We want to know at which strain along [0001] under uniaxial stress the density of ZnCO3 (R-3c) comes to 4.500 g/cm³, allowing a deviation of 0.006 g/cm³. Calculations with PET-MAD-S 1.6 in UPET 0.3.1 give the answer. Keep in mind that the settings are fixed in advance. Only -3.6, -2.4, -1.2 and 0 % can be used.

The first run, at -1.2 %, gives 4.489 g/cm³.
We know that stretching a crystal usually lowers its density. With the current value too low, this points to -3.6 % as the next setting, which gives 4.551 g/cm³.
The target lies between the results at -3.6 % and -1.2 %, so the next run is at -2.4 %, between the two. It gives 4.520 g/cm³.
The target 4.500 g/cm³ lies between the results for -2.4 % and -1.2 %, which are neighbouring settings, but neither result is within the tolerance. The closest is -1.2 %, with 4.489 g/cm³. A straight line between the two results reaches the target at about -1.6 %.